For CdSn3O4 (single layer), the strain along the line at right angles to a shortest lattice vector under uniaxial stress giving a minimum direct gap of 3.45 eV within 0.01 eV is sought by calculation (GLLB-SC, GPAW 26.7.0). The structures used here were first relaxed with PBEsol. The calculations can be done at -2, -1, 0, +1 and +2 % and at no other settings.

Initial setting 0 %. Result: 3.51 eV. The value is above the target, and the direction is not yet known. Second run at -2 % gives 3.38 eV. The last two runs, joined by a straight line, put the target near -0.9 %. At -1 %, the nearest setting, the result is 3.45 eV. That meets the target 3.45 eV within tolerance. Search stopped after three runs.

The table gives every run in order of execution.

```
strain (%)	minimum direct gap (eV)
0	3.51
-2	3.38
-1	3.45
```